In this exercise we ask at which biaxial strain in the (010) plane the mean nearest-neighbour distance of CoNi3Si8 (C2/m) reaches 2.3320 Å, within 0.0010 Å. We answer it with PBE calculations in VASP. Keep in mind that results can be obtained for -0.75, 0, +0.75 and +1.5 % only, so those are the settings we can check.

We start at 0 %. The result is 2.3237 Å. So far the result is too low. Here it helps that stretching a crystal usually moves its atoms apart. Following that, we move to +0.75 %, which gives 2.3321 Å. The result falls within the tolerance, so the search is finished after two runs.